Sought is the crystal among 12 crystals that contain scandium with a band gap of 3.30 eV, within 0.10 eV. The band gap is calculated one candidate at a time with PBE in GPAW 26.7.0. Relaxation of the crystal structures had been carried out with PBEsol in advance. For each candidate, the known mean atomic mass is given in the following table.

| candidate | mean atomic mass (u) |
|---|---|
| Y2Sc6AlGaN10 (P1) | 34 |
| LuSc5Ta2O14 (C2) | 45 |
| Sc2TeSe (R-3m) | 74 |
| ScAl2N3 (P6_3mc) | 23 |
| ScGa2InO6 (R3) | 40 |
| ScAuSn (half-Heusler) | 120 |
| LuScGa2O6 (P-3m1) | 46 |
| LaScO3 (P3m1) | 46 |
| Sc2Ni2SnSe (R3m) | 67 |
| ScPO4 (I4_1/amd) | 23 |
| Sc2In2GeSnSe8 (C222) | 82 |
| BaScIr6Si4 (P6/mmm) | 121 |

In choosing among the candidates, use is made of the observation that, for crystals that contain scandium, a higher mean atomic mass mostly goes with a smaller band gap.

1. A band gap of 0.00 eV is obtained for Sc2In2GeSnSe8, the first candidate.
2. The result is too low. ScAl2N3, whose mean atomic mass is lower at 23 u, follows and gives 3.25 eV.

The crystal sought is thus identified after two runs.